Determination of the biaxial strain in the (10-10) plane at which Hf4TaC5 (R-3m) attains a target mean nearest-neighbour distance

For Hf4TaC5 (R-3m), the biaxial strain in the (10-10) plane giving a mean nearest-neighbour distance of 2.2738 Å, with a tolerance of 0.0004 Å, was searched for. The calculations were carried out at the PBEsol level using VASP 6.6.1. Runs are available at -1, 0, +1 and +2 % only.

The first run, at 0 %, gave 2.2718 Å.

So far the result is too low. It is known that stretching a crystal usually moves its atoms apart. Accordingly, +2 % is chosen as the next setting, and 2.2739 Å is obtained.

The tolerance is met, and the search is concluded with two runs in total.